A hunt through films that contain oxygen for a given ionisation energy

Which of 12 films that contain oxygen has an ionisation energy of 6.40 eV, within 0.07 eV? We calculate the ionisation energy of one candidate at a time with PBEsol in the unnamed plane-wave code. The following table collects the mean nearest-neighbour distance of each candidate, as known from earlier calculations.

| candidate | crystal structure | film | mean nearest-neighbour distance (Å) |
|---|---|---|---|
| Bi2SeO6(110) | Ccce | 5.3 Å | 1.87 |
| ZnO(110) | P4_2/mnm | 5.9 Å | 1.87 |
| GeTe2O6(010) | P2_1/c | 6.9 Å | 1.91 |
| ZrO2(001) | Pnma | 14.5 Å | 1.99 |
| SiO2(010) | Pna2_1 | 7.0 Å | 1.58 |
| Li2MgZrO4(100) | I-4m2 | 10.5 Å | 2.06 |
| HfTiO4(001) | P-42_1m | 12.3 Å | 1.88 |
| SrW2O6(010) | C2/m | 17.6 Å | 1.94 |
| Ca3CdO4(110) | P4/mmm | 7.1 Å | 2.33 |
| In4Te3O3(010) | Cm | 4.2 Å | 2.31 |
| WPbO4(001) | I4_1/a | 9.0 Å | 1.91 |
| ZnGeO3(100) | Pnma | 7.6 Å | 1.86 |

The search draws on a trend in earlier results for films that contain oxygen. Those with a larger mean nearest-neighbour distance mostly show a lower ionisation energy.

We begin with Ca3CdO4(110), which gives 4.21 eV. Too low. We turn to Bi2SeO6(110), whose mean nearest-neighbour distance is smaller at 1.87 Å, and obtain 6.37 eV. This crystal fits the target, and the search finishes after two runs.